Adjusting share of S replaced by Se to reach a set mean nearest-neighbour distance for CdS (zinc blende)

Objective: a mean nearest-neighbour distance of 2.624 Å ± 0.006 Å for CdS (zinc blende), reached by adjusting the share of S replaced by Se. Method: PET-OMat-S, run in UPET 0.3.1. Only 0, 25, 50, 75 and 100 % are available as settings for the runs.

At 0 %, the first calculation yields 2.570 Å. Setting 25 % was chosen next. The first run, at the end of the available range, had given a value below the target, which leaves only settings on one side. The run with 25 % gives 2.590 Å. Fitting a straight line to the last two results puts the target near 68 %. A run at 75 %, the nearest available setting, yields 2.627 Å. The search ends here, since the result is close enough to the target. Total: three runs.

The table below lists all runs described above, in the order in which they were made.

| share replaced (%) | mean nearest-neighbour distance (Å) |
|---|---|
| 0 | 2.570 |
| 25 | 2.590 |
| 75 | 2.627 |